The question is at which strain along [110] under uniaxial stress the density of Ta (bcc) reaches 16.435 g/cm³, within 0.007 g/cm³. Calculations with r2SCAN in GPAW answer it. Runs are available only at 0, +0.8, +1.6 and +2.4 %.

The search starts at 0 %. The result is 16.571 g/cm³. The last result was too high. The next setting was chosen on the side indicated by a known effect. That effect is that stretching a crystal usually lowers its density. With +0.8 %, the value is 16.528 g/cm³. A straight line through the last two runs reaches the target at about +2.53 %. The nearest available setting is +2.4 %. It gives 16.430 g/cm³. This value lies close enough to the target of 16.435 g/cm³. The search is complete.